Screening films that contain silicon for a target work function

The aim is to find which of 9 films that contain silicon has a work function of 3.47 eV, to within 0.05 eV. The work function is calculated for one candidate at a time with PBEsol in VASP.

The mean nearest-neighbour distance of each candidate, known from earlier calculations, is listed below.

<table>
<tr><th>candidate</th><th>crystal structure</th><th>film</th><th>mean nearest-neighbour distance (Å)</th></tr>
<tr><td>TiMoSi2(100)</td><td>Pmn2_1</td><td>7.9 Å</td><td>2.431</td></tr>
<tr><td>Hf2TiSi3(100)</td><td>–</td><td>10 Å, Ti at the surface</td><td>2.526</td></tr>
<tr><td>Y3Si2I(11-20)</td><td>P-3m1</td><td>8.3 Å</td><td>2.804</td></tr>
<tr><td>CeIr2Si2(100)</td><td>I4/mmm</td><td>4.1 Å</td><td>2.422</td></tr>
<tr><td>VCoNiSi3(11-20)</td><td>R3m</td><td>5.7 Å</td><td>2.271</td></tr>
<tr><td>YNi2Si2(100)</td><td>I4/mmm</td><td>7.9 Å</td><td>2.370</td></tr>
<tr><td>Ni2SiGe(100)</td><td>Pmn2_1</td><td>10.1 Å</td><td>2.278</td></tr>
<tr><td>HfPtSi2(010)</td><td>Pmc2_1</td><td>13.6 Å</td><td>2.525</td></tr>
<tr><td>PdSi(001)</td><td>Pnma</td><td>12.2 Å</td><td>2.420</td></tr>
</table>

Candidates are picked using a trend seen in earlier results for films that contain silicon, where a larger mean nearest-neighbour distance mostly goes with a smaller work function. First, Hf2TiSi3(100) is calculated: 3.17 eV. The result falls short of the target, so a crystal with a smaller mean nearest-neighbour distance is needed. TiMoSi2(100), with 2.431 Å, gives 4.36 eV. A linear estimate from the last two results points to a mean nearest-neighbour distance of roughly 2.502 Å. The closest remaining candidate is HfPtSi2(010), at 2.525 Å, which gives 3.45 eV. That matches the target of 3.47 eV, and the search stops after three runs.